## Setting the mean nearest-neighbour distance of ZrCu (CsCl type) by adjusting the share of Zr replaced by Pd

The task is to find the share of Zr replaced by Pd at which ZrCu (CsCl type) has a mean nearest-neighbour distance of 2.62 Å, to within 0.01 Å. The mean nearest-neighbour distance is calculated with PBEsol in VASP 6.6.1. Runs are possible at 0, 25, 50, 75 and 100 % and at no other setting.

The search begins with a run at 50 %, which gives 2.68 Å. The first result exceeds the target. A second point is needed to see the direction, so we calculate at 100 % and get 2.57 Å. From a straight line through the two latest points, the target should be near 77 %. At 75 %, the nearest possible setting, we get 2.62 Å. This meets the target of 2.62 Å within the tolerance, and the search ends.